Task: set the share of Sc replaced by Lu so that the lattice parameter a of ScS (rock salt) is 5.357 Å, within 0.010 Å. Method: MACE-MPA-0. Program: MACE 0.3.16. The choice of setting is limited to 0, 25, 50, 75 and 100 %.

First run at 0 %. Result: 5.204 Å.

Run 1 was at an end of the available range. The value was too low. The search continues on the one remaining side. Setting 25 % gives 5.263 Å.

Drawing a straight line through the last two results points to about 65 %. The next run is at 75 %, the nearest possible. It gives 5.361 Å.

The result is close enough to the target. No further run is needed.